The goal is a band gap of 3.908 eV for Zr3HfO8 (Pmm2), within 0.009 eV. The setting varied is the shear strain between [100] and [010]. Calculations use PBEsol in VASP 6.6.1. Runs are possible only at the following settings: 0, +1.5, +3 and +4.5 %.

A first calculation is made at 0 %. It returns 4.087 eV. The first run used the setting at one end of the range, and its value is too high. Only settings on one side of it remain. The next run uses +3 %. It gives 4.005 eV. The last step fell short. The search continues past it, at +4.5 %. The calculation gives 3.910 eV. This value lies within the tolerance. The search is complete after three runs.

The table that follows gives all runs in the sequence in which they were carried out.

```
strain (%)	band gap (eV)
0	4.087
3	4.005
4.5	3.910
```